# Formation energy screening of crystals that contain titanium against a target value

This section searches 9 crystals that contain titanium for one with a formation energy of -3.0444 eV/atom within 0.1000 eV/atom. Each candidate's formation energy is calculated in turn with r2SCAN, using the unnamed code. The candidates and their mean nearest-neighbour distance, as obtained in earlier calculations, are tabulated below.

```
candidate   structure  mean nearest-neighbour distance (Å)
TiIr2W         P4/mmm                                 2.74
HfTiV2O8           Cm                                 1.85
TiNi        CsCl type                                 2.59
TiNiSi2        Pmn2_1                                 2.40
HfTiGe2O8         I-4                                 1.82
SrTiO3           P4mm                                 2.08
TiAl2            Cmmm                                 2.72
Ba3Zr2TiO9      P-3m1                                 2.21
Zr2HfTiN4      P4/mmm                                 2.25
```

The choice is guided by earlier results for crystals that contain titanium, in which a larger mean nearest-neighbour distance usually accompanies a higher formation energy.

A first calculation, for TiNi, returns -0.3343 eV/atom. This is too high, so a crystal with a smaller mean nearest-neighbour distance comes next: HfTiV2O8, whose mean nearest-neighbour distance is 1.85 Å. It gives -3.0528 eV/atom. That matches the target of -3.0444 eV/atom to within tolerance, so this crystal is the one sought, found after two runs.